This search goes through 16 crystals that contain carbon looking for a Sommerfeld coefficient of 2.6 mJ/(K²·mol of atoms) within 0.1 mJ/(K²·mol of atoms). The Sommerfeld coefficient of each candidate comes from a separate PBEsol+DMFT calculation in w2dynamics 1.1.5 on the bands of Quantum ESPRESSO 7.5. We started from structures that had been relaxed with r2SCAN. DMFT describes the paramagnet at 600 K.

Earlier calculations give the quasiparticle mass enhancement of all candidates, collected in the following table.

<table>
<tr><th>candidate</th><th>mass enhancement</th></tr>
<tr><td>TaNbCN (Pmm2)</td><td>1.0</td></tr>
<tr><td>Zr2VC3 (P-3m1)</td><td>1.1</td></tr>
<tr><td>Ti2VSiC4 (P3m1)</td><td>1.2</td></tr>
<tr><td>ZrTiC2 (P-3m1)</td><td>1.0</td></tr>
<tr><td>TiVC (P4/nmm)</td><td>1.4</td></tr>
<tr><td>HfTaVC3 (Imm2)</td><td>1.2</td></tr>
<tr><td>Ta2Nb2CN3 (P3m1)</td><td>1.1</td></tr>
<tr><td>HfMo2C3 (P-3m1)</td><td>1.1</td></tr>
<tr><td>TaNb2WC2 (P3m1)</td><td>1.0</td></tr>
<tr><td>TaNbC2 (P-6m2)</td><td>1.0</td></tr>
<tr><td>ScNbC2 (R-3m)</td><td>1.0</td></tr>
<tr><td>Ta3MoC4 (Pmmm)</td><td>1.1</td></tr>
<tr><td>TiMoSiC3 (P3m1)</td><td>1.1</td></tr>
<tr><td>NbW2CN2 (Amm2)</td><td>1.0</td></tr>
<tr><td>Ta2Nb2CN (P3m1)</td><td>1.1</td></tr>
<tr><td>Ta2NbC3 (P-3m1)</td><td>1.0</td></tr>
</table>

Earlier results for crystals that contain carbon show that those with a larger quasiparticle mass enhancement mostly have a larger Sommerfeld coefficient. This guides which candidate to try next. We start with Ta2NbC3, which gives 0.6 mJ/(K²·mol of atoms). We need to go up, so we try TiVC, whose quasiparticle mass enhancement of 1.4 is larger. The calculation gives 2.6 mJ/(K²·mol of atoms). This is the crystal we were looking for, and the search ends here.